A screen of crystals that contain silver for a given density

Which of 11 crystals that contain silver has a density of 10.2 g/cm³, within 0.3 g/cm³? We calculate the density for one candidate at a time, with PBEsol in Quantum ESPRESSO.

We start from the mean atomic mass, which is known for all candidates:

| candidate | structure | mean atomic mass (u) |
|---|---|---|
| NaAgCl2 | P4/mmm | 50 |
| Al2CuAg | P2/m | 56 |
| Ag3Sn | Pmmn | 111 |
| TaCuAg2Se4 | P-42m | 97 |
| AgNO3 | R3c | 34 |
| CoCu2Ag | R-3m | 73 |
| GaAgSe2 | I-42d | 84 |
| In2AgN | P4/mmm | 88 |
| AgRe2 | Fmmm | 160 |
| In2Ag2Sn | Cm | 113 |
| AlCuAgPt | Pmmm | 98 |

We choose the next candidate with a rule from earlier results. For crystals that contain silver, the density is mostly higher when the mean atomic mass is higher.

The first candidate is NaAgCl2. Its density comes out as 4.0 g/cm³. This lies below the target. So we move to a higher mean atomic mass. Ag3Sn has 111 u and gives 10.2 g/cm³. This is the crystal we want. It took two runs to find it.